This search looked for the strain along [001] under uniaxial stress at which Rb2Te (antifluorite) had a volume per atom of 49.31 Å³, within 0.03 Å³. All runs used PBEsol in Quantum ESPRESSO 7.5. The available settings were -3, -2, -1 and 0 %, and no runs were made at other values.

We started at 0 %, which gave 49.95 Å³. The value at that point was too high. Since stretching a crystal usually gives it more volume, the next run used −1 %, which gave 49.75 Å³. Drawing a straight line through the last two results gave about −3.2 % for the target. The run at −3 %, the nearest possible setting, gave 49.31 Å³. That result was close enough to 49.31 Å³, so the search stopped after three runs.